# On the share of Cd replaced by Hg required for a prescribed refractive index at 589 nm of CdS (rock salt)

For CdS (rock salt), the share of Cd replaced by Hg is sought that yields a refractive index at 589 nm of 3.09, with a tolerance of 0.04. Answers are obtained from r2SCAN calculations carried out with VASP. The available runs are restricted to settings of 0, 25, 50, 75 and 100 %.

We begin at 75 %, which gives 3.63. The result exceeds the target. As the direction of the dependence is not yet known, a further run at 100 % is performed, yielding 3.85. A linear estimate from the last two runs gives about 14 %. The nearest setting that can be used is 25 %, yielding 3.23. A linear estimate based on the last two runs places the target near 8 %. The closest available setting is 0 %, which yields 3.10. This falls within the tolerance, and the search is accordingly concluded.